At which thickness of a film with (11-20) faces does the electron affinity of CdHgS2 (R3m) come to 4.67 eV, within 0.03 eV? I used PBE calculations in VASP to find out. I can only run the calculation at the following settings: 4.2, 6.3, 8.4 and 10.5 Å.

I started at 10.5 Å, which gives 4.79 eV.

My first run used a setting at one end of the range, and its value came out too high. That leaves only the settings on one side, so I ran 6.3 Å next. It gives 4.46 eV.

The target lies between the results at 6.3 Å and 10.5 Å, so I ran 8.4 Å, which lies between them. It gives 4.66 eV.

That result lies close enough to the target of 4.67 eV, and the search stops after three runs.

For reference, I give every run in the table below, in the order of calculation.

| thickness (Å) | electron affinity (eV) |
|---|---|
| 10.5 | 4.79 |
| 6.3 | 4.46 |
| 8.4 | 4.66 |